Search among crystals that contain silicon for a specified minimum direct gap

A crystal with a minimum direct gap of 1.146 eV, within a tolerance of 0.100 eV, is sought among 15 crystals that contain silicon. Calculations are performed one crystal at a time, with PBE in Elk. Prior to these calculations, the structures had been relaxed using PBEsol.

Known values of the mean atomic mass for all candidates are given in the following table.

```
candidate,mean atomic mass (u)
ZrSiC2 (P3m1),35.8
SiSn (wurtzite),73.4
SiGe (P3m1),50.4
ZnSiAs2 (I-42d),60.8
SiPbC2 (P3m1),64.8
SiC (zinc blende),20.0
Si3Ge (P-4m2),39.2
SiSn (P6_3mc),73.4
Si3SnC4 (Amm2),31.4
SiC (P3m1),20.0
Si2PbC3 (I-4m2),49.9
Si2Ge3Sn (I-4m2),65.5
Si2GeSnO8 (Immm),31.3
SnSiO4 (Cmmm),35.1
SiGe (I-4m2),50.4
```

In earlier results for crystals that contain silicon, the mean atomic mass and the minimum direct gap mostly move in opposite directions: a higher mean atomic mass goes with a smaller minimum direct gap. This trend is used in selecting the next candidate.

The search begins with SiSn (P6_3mc), giving 0.357 eV.

To bring the value up, the next pick had a lower mean atomic mass. It was ZnSiAs2, whose mean atomic mass was 60.8 u, and the result was 1.139 eV.

This crystal reproduces 1.146 eV within the tolerance and is therefore the one that was looked for.